Search for the pressure at which GaInTe2 (I222) reaches a set change in volume per atom

At which pressure does the change in volume per atom of GaInTe2 (I222) come to -7.13 %, within 0.40 %? I settle this with r2SCAN calculations in VASP 6.6.1. I can run the calculations only at the following settings: 1, 2, 3 and 4 GPa.

My first calculation is at 4 GPa, with a result of -11.69 %.
The first run, at the extreme end of the available settings, gave a result that was too low, so only the settings on one side of it remain. I continue with 2 GPa, which gives -6.87 %.
That meets the target of -7.13 % within the tolerance, and the search ends after two runs.